We look for the biaxial strain in the (0001) plane that brings the maximum zone-centre phonon frequency without LO shift of SiC (wurtzite) to 821.31 cm⁻¹, within 1.00 cm⁻¹, using PBEsol calculations in Quantum ESPRESSO 7.5. Only the settings -1.5, -0.75, 0, +0.75 and +1.5 % are available for calculation.

A first calculation at 0 % yields 828.29 cm⁻¹. That is too high, and one run does not show which way to go, so we try -1.5 %. It gives 842.44 cm⁻¹. A linear estimate from the last two results points to about +0.74 %. We run the closest setting, +0.75 %, and get 821.60 cm⁻¹. The value falls inside the tolerance around the target, which ends the search after three runs.